Runs at different values of the biaxial strain in the (001) plane were performed with MACE-MPA-0 in MACE in order to bring the mean nearest-neighbour distance of ZnCu2GeTe4 (I-4) to 2.6226 Å, within 0.0010 Å. The set of settings for which runs are possible is limited to -1.6, -0.8, 0, +0.8 and +1.6 %.

Starting at 0 %, the calculation yields 2.6142 Å. It is known that stretching a crystal usually moves its atoms apart. With the value so far too low, +0.8 % was therefore calculated next, giving 2.6196 Å.

The last two runs define a straight line that meets the target near +1.24 %. The closest setting that can be used is +1.6 %, which gives 2.6254 Å. Neither +0.8 % nor +1.6 % gives a result within the tolerance of the target, although these neighbouring settings bracket 2.6226 Å. The closest result is that of +1.6 %, 2.6254 Å. By linear interpolation, the target would be reached at about +1.21 %.